Our aim was to locate the pressure at which Mg2GeSnO6 (R3) has a lattice parameter c of 13.861 Å, allowing a deviation of 0.020 Å, and we did this through a series of SevenNet-0 calculations in SevenNet. Only the settings 0, 2, 4 and 8 GPa were available for runs, and no values between them have been computed.

Our starting point was 0 GPa, where the calculation gave 14.024 Å.
Since pressure usually shortens the lattice parameters, and the value found so far was too high, the search shifted to 4 GPa, where the result was 13.853 Å.
The result matches the target of 13.861 Å within the tolerance, and with two runs made the search was finished.